This section determines, by HSE06 calculations in VASP 6.6.1, the shear strain between [110] and [001] that brings the minimum direct gap of Si (diamond) to 2.895 eV with a tolerance of 0.040 eV. The available runs are restricted to 0, +1.8, +3.6 and +5.4 %.

Run one is made at 0 % and gives 3.343 eV.

Next is +3.6 %, which gives 2.889 eV. It was chosen because the first run, at an extreme of the range, gave a value above the target, so only one side of the range was left to search.

The target is reached to within tolerance, and the search ends.

By interpolation between the calculated points, the value would equal 2.895 eV at roughly +3.55 %.